The question here is at which biaxial strain in the (001) plane the density of SiSnTe (P4/nmm) reaches 5.695 g/cm³, within 0.010 g/cm³. I answer it with calculations using rVV10 in the unnamed plane-wave code. The calculations can be set up at 0, +0.8, +1.6 and +2.4 %, and at no other settings.

I start at 0 %, which gives 5.714 g/cm³.

So far the result is too high. It is known that stretching a crystal usually lowers its density. That points to +1.6 % as the next setting, and it gives 5.614 g/cm³.

The results at 0 % and +1.6 % bracket the target. A run at +0.8 %, between the two, gives 5.663 g/cm³.

The search ends without a match. The target of 5.695 g/cm³ lies between the results of 0 % and +0.8 %, which are neighbours among the available settings, yet both fall outside the tolerance. 0 % comes closest, at 5.714 g/cm³. Interpolating linearly between the two gives about +0.30 % for the target.

Below is the full list of these runs, in the order in which they were run.

```
strain (%)	density (g/cm³)
0	5.714
1.6	5.614
0.8	5.663
```